The task is to find the pressure at which HfTi2NbO8 (Pmmm) has a lattice parameter c of 6.5400 Å, to within 0.0080 Å. Each run uses rev-vdW-DF2 in CP2K. Runs can only be done at 0, 4, 8 and 16 GPa. Nothing in between is available.

Starting at 0 GPa, the calculation returns 6.6983 Å. We know that pressure usually shortens the lattice parameters. With the value so far too high, the next setting to try is 4 GPa. It gives 6.6531 Å.

The linear estimate from the last two runs puts the target near 14.0 GPa. We run at 16 GPa, the closest setting, and obtain 6.5397 Å. That is close enough to the target of 6.5400 Å, so the search stops here after three runs.